## Selecting among sheets that contain selenium by electron affinity

The search looks among 10 sheets that contain selenium for one with an electron affinity of 5.5 eV, within 0.1 eV. Candidates are calculated one by one with PBE in GPAW. Before these calculations, all structures had been relaxed with rev-vdW-DF2. For each candidate, the band gap is known from earlier calculations:

| candidate | form | band gap (eV) |
|---|---|---|
| MoSe2 | single layer | 1.494 |
| SnSe | single layer | 0.937 |
| WSe2 | single layer | 1.642 |
| B2SeC | 3 layers | 0.225 |
| GaSe | single layer | 2.006 |
| ZrSn2Se6 | 2 layers | 0.190 |
| Ge2SeS | 4 layers | 1.111 |
| Sb4Te3Se3 | single layer | 0.652 |
| PtSnP2Se6 | 2 layers | 0.815 |
| ZrSe2 | 2 layers | 0.242 |

For sheets that contain selenium, earlier results link the band gap to the electron affinity: where the band gap is larger, the electron affinity is mostly smaller. The choice of candidates follows this. The search starts with Ge2SeS, which gives 3.6 eV. Too low, so the search moves to a smaller band gap. ZrSn2Se6, with 0.190 eV, gives 5.5 eV. The crystal matches the target of 5.5 eV. The search ends after two runs.